Sifting through crystals that contain zinc in pursuit of a given band gap

Among 11 crystals that contain zinc, is there one whose band gap comes to 2.10 eV, within 0.10 eV? The band gap of each candidate is worked out in turn, using LDA in CP2K. The crystal structures had already been relaxed with PBE before these calculations were made. The table below gives the mean atomic mass, already known, for each of the candidates.

<table>
<tr><th>candidate</th><th>mean atomic mass (u)</th></tr>
<tr><td>ZnCdIN (R3m)</td><td>79.67</td></tr>
<tr><td>ZnHg4S5 (R3m)</td><td>102.80</td></tr>
<tr><td>Mg2ZnO3 (Immm)</td><td>27.00</td></tr>
<tr><td>V2Zn2O7 (C2/m)</td><td>31.33</td></tr>
<tr><td>MgZnCdO3 (Cm)</td><td>41.68</td></tr>
<tr><td>ZnAl2 (I4/mcm)</td><td>39.78</td></tr>
<tr><td>ZnPb2 (I4/mcm)</td><td>159.93</td></tr>
<tr><td>ZnO (rock salt)</td><td>40.69</td></tr>
<tr><td>NaZnP2HO7 (P-1)</td><td>21.94</td></tr>
<tr><td>ZnPb2Te2S (P3m1)</td><td>127.84</td></tr>
<tr><td>Mg5ZnSe6 (R3)</td><td>55.06</td></tr>
</table>

The choice is guided by what earlier results show for crystals that contain zinc: those with a higher mean atomic mass mostly have a smaller band gap.

We start with ZnPb2Te2S, which gives 0.73 eV. The result falls short, pointing to a crystal with a lower mean atomic mass. We take ZnCdIN, at 79.67 u, and obtain 0.00 eV. The result for ZnCdIN moved away from the target, against the rule of thumb, so the mean atomic mass is not all that counts. The search goes on. To bring the value up, the next choice has a lower mean atomic mass: Mg2ZnO3, at 27.00 u, giving 2.46 eV. A straight line through the last two points suggests a mean atomic mass near 34.71 u. Of those left, V2Zn2O7 (31.33 u) comes closest, and yields 2.16 eV. This is the crystal being sought, so the search ends here.